Here's a search for the share of Cl replaced by I at which KCl (rock salt) has a mean nearest-neighbour distance of 3.4550 Å (tolerance 0.0100 Å). All runs are PET-OMAD-S, done in UPET. For reference, the setup only allows runs at 0, 25, 50, 75 and 100 %.

Starting at 50 %, the result is 3.3443 Å. Too low. With only one point it isn't clear which way to move, so I tried 75 % next and got 3.4287 Å. That was a step in the right direction but too small. At 100 %, further on, the result is 3.5032 Å. That's where the search stops, with no setting inside the tolerance. The target, 3.4550 Å, lies between what 75 % and 100 % give, and those two are neighbours. 75 % is the closer of the pair at 3.4287 Å, and linear interpolation puts the crossing near 84 %.